We look for a crystal among 12 films that contain calcium whose ionisation energy is 3.951 eV, to within 0.100 eV. Each candidate is calculated in turn, using HSE06 in VASP 6.6.1. Before these calculations, all structures had been relaxed with PBEsol. Earlier calculations provide one band gap per candidate. The table lists these values.

| candidate | crystal structure | film | band gap (eV) |
|---|---|---|---|
| CaCdTe2(110) | – | 9 Å, Cd at the surface | 0.83 |
| CaO(001) | – | 14 Å, Ca at the surface | 3.97 |
| CaLiGaAs2(11-20) | P3m1 | 8.3 Å | 1.30 |
| Ca4P2O(100) | I4/mmm | 4.5 Å | 1.55 |
| CaTiO3(001) | Pnma | 8.0 Å | 3.83 |
| K3Ca3Se2C3O7F3(11-20) | – | 8 Å, Se at the surface | 3.73 |
| CaCdAsBr(11-20) | P-6m2 | 7.2 Å | 2.45 |
| Sr4Ca6S5F10(11-20) | – | 10 Å, Sr at the surface | 3.57 |
| CaH2(110) | fluorite | 22.8 Å | 1.29 |
| CaHF(110) | half-Heusler | 11.5 Å | 4.79 |
| Rb2CaH3Br(001) | – | 15 Å, Br at the surface | 4.80 |
| Sr2Ca2H7Br(010) | – | 14 Å, Br at the surface | 4.23 |

The choice of candidates follows a trend seen in earlier results for films that contain calcium. In these, a larger band gap usually comes with a higher ionisation energy.

The first candidate is K3Ca3Se2C3O7F3(11-20). Its ionisation energy comes out as 5.699 eV. Too high, so we move to a smaller band gap. The candidate is Ca4P2O(100), at 1.55 eV. The calculation yields 3.349 eV. A straight line through the last two results puts the target at a band gap of about 2.11 eV. Of the crystals left, CaCdAsBr(11-20) comes nearest with 2.45 eV, and it gives 4.963 eV. The search ends here without a match. The results so far and the search rule place the wanted crystal at a band gap between 1.55 eV and 2.45 eV. None of the untried candidates has a band gap in that range. The closest result was that of Ca4P2O(100), at 3.349 eV.